The aim here is to find the biaxial strain in the (0001) plane for which InAlN2 (R3m) has a longitudinal speed of sound of 6.830 km/s, within 0.008 km/s, using PBEsol calculations in Quantum ESPRESSO. Runs are limited to -1, -0.5, 0, +0.5 and +1 %, and no intermediate settings are available.

The initial calculation at +0.5 % yields 6.873 km/s. This is too high, and a single run does not show which way to go, so a second run is made at 0 %. It gives 6.913 km/s. A straight line through the last two runs reaches the target at about +1.04 %. The nearest available setting is +1 %, which gives 6.832 km/s. The result is within the tolerance of the target value, so no further runs are needed.